TiAl3 (I4/mmm): setting the basal-plane phonon-limited resistivity at 300 K through the choice of biaxial strain in the (001) plane

I searched for the biaxial strain in the (001) plane that gives TiAl3 (I4/mmm) a basal-plane phonon-limited resistivity at 300 K of 8.85 μΩ cm, accepting a deviation of 0.10 μΩ cm. All runs used PBEsol with the unnamed code. Please keep in mind that only -0.75, 0, +0.75 and +1.5 % can be computed. Intermediate settings are not accessible.

At 0 %, the calculation gives 9.65 μΩ cm. Too high, but with only one run the direction is unknown. A run at −0.75 % gave 8.91 μΩ cm. The result is within the tolerance, which ends the search after two runs.